## Locating the pressure at which ScAl2Ga2N5 (R3m) reached the desired lattice parameter c

The search concerned ScAl2Ga2N5 (R3m): at which pressure would its lattice parameter c be 38.83 Å, within 0.03 Å? It was carried out with SCAN in VASP. Only the settings 0, 2.5, 5 and 10 GPa were open to calculation.

The first run, at 0 GPa, gave 39.42 Å.

So far the result had been too high. It is known that pressure usually shortens the lattice parameters. The search therefore moved to 5 GPa, and this gave 39.12 Å.

A linear estimate from the last two runs placed the target near 9.8 GPa. The run was made at the nearest available setting, 10 GPa, and gave 38.85 Å.

With this value inside the tolerance, the search was complete after three runs.